### Identifying a crystal with a specified mean nearest-neighbour distance among crystals of space group P4/mmm

We sought the crystal among 11 crystals of space group P4/mmm whose mean nearest-neighbour distance is 2.12 Å, within 0.02 Å. The mean nearest-neighbour distance was calculated for one candidate at a time with LDA in Quantum ESPRESSO 7.5. The table below gives the known mean atomic mass for each candidate.

```
candidate   mean atomic mass (u)
TlCu4S3                    69.34
BaSrNb2O6                  50.68
Nb3AlRu2                   84.64
NbCu2Ir                   103.05
Sr2NbMoO6                  46.01
La2ScFeSe6                 85.24
HfNbCN                     74.35
Sc3AlN4                    27.23
Ca2Ti2O5                   28.43
NbWCN                      75.69
LaSn2Pb                   145.88
```

The search is guided by a trend seen in earlier results for crystals of space group P4/mmm. In these, a higher mean atomic mass is mostly accompanied by a larger mean nearest-neighbour distance. The first candidate was Ca2Ti2O5, with a mean nearest-neighbour distance of 2.06 Å. To raise the result, the next candidate needed a higher mean atomic mass. Sr2NbMoO6, with 46.01 u, gave 2.13 Å. It is therefore the crystal that was looked for. The search required two runs.